### Searching crystals of space group P4/mmm for a target volume per atom

This search looks for a volume per atom of 20.5 Å³, within 0.7 Å³, among 12 crystals of space group P4/mmm, calculating one candidate at a time with PBE+U in VASP 6.6.1. Known mean atomic masses of the candidates:

| candidate | mean atomic mass (u) |
|---|---|
| Ba4SrMn5O15 | 46.06 |
| LaPd2As2 | 100.32 |
| Sr2LuCr3O8 | 45.30 |
| KNaNiF4 | 28.11 |
| K2MgNiF6 | 27.52 |
| Eu2CrGa8 | 83.06 |
| Pb2TeS | 143.51 |
| Ba4VRuO8 | 59.24 |
| KBa2V3O10 | 39.16 |
| Sn2TeS | 99.27 |
| K2MnCdF6 | 35.95 |
| Ge2TeS | 76.23 |

Among crystals of space group P4/mmm, earlier results link a higher mean atomic mass to a larger volume per atom in most cases. The search uses this.

The first run, on K2MnCdF6, yields 16.7 Å³.

This is too low, so the next candidate has a higher mean atomic mass: Ba4VRuO8, at 59.24 u. It gives 15.5 Å³.

Against the rule of thumb, Ba4VRuO8 lands further from the target. The mean atomic mass alone does not decide the outcome, and the search continues. Since the result lies below the target, Eu2CrGa8 comes next, with a higher mean atomic mass of 83.06 u. Its value is 20.7 Å³.

With this result, the crystal sought is found after three runs.